## Adjustment of biaxial strain in the (0001) plane to set the minimum direct gap of GaInS2 (P-3m1)

The biaxial strain in the (0001) plane at which GaInS2 (P-3m1) has a minimum direct gap of 1.65 eV (tolerance 0.03 eV) is determined from a series of HSE06@PBE calculations with GPAW. The crystal structures were relaxed beforehand with PBE+D3(BJ). Calculations are available only at -1.5, -0.75, 0, +0.75 and +1.5 %.

The search begins at +1.5 % with a result of 1.47 eV.

Run 1 was placed at a boundary setting and returned a value below the target. All remaining candidates lie on one side of it. The next run, at 0 %, returned 1.79 eV.

By a linear estimate from the two latest runs, the target lies at about +0.66 %. The run is made at +0.75 %, the nearest possible setting, and gives 1.63 eV.

This satisfies the tolerance for the target value 1.65 eV, and the search ends after three runs.